A prescribed Fermi velocity for TaSe2 (CdI2 type) and the biaxial strain in the (0001) plane required to reach it

For TaSe2 (CdI2 type), the biaxial strain in the (0001) plane is sought at which the Fermi velocity amounts to 5.126 ×10⁵ m/s, with a tolerance of 0.050 ×10⁵ m/s. Calculations with optB88-vdW in SIESTA 5.4.2 serve to find it. The settings open to calculation are restricted to -2, -1, 0, +1 and +2 %.

A value of 4.172 ×10⁵ m/s results from the first run, at +2 %. The first run was made at the outermost setting available, and the value it gave lies below the target. Only settings on one side therefore remain, and the next run is made at +1 %, which gives 4.364 ×10⁵ m/s. A straight line drawn through the last two points meets the target at about −3.0 %. The next run is carried out at the nearest available setting, −2 %, with the result 5.124 ×10⁵ m/s. The tolerance is thereby met, and no further runs are needed.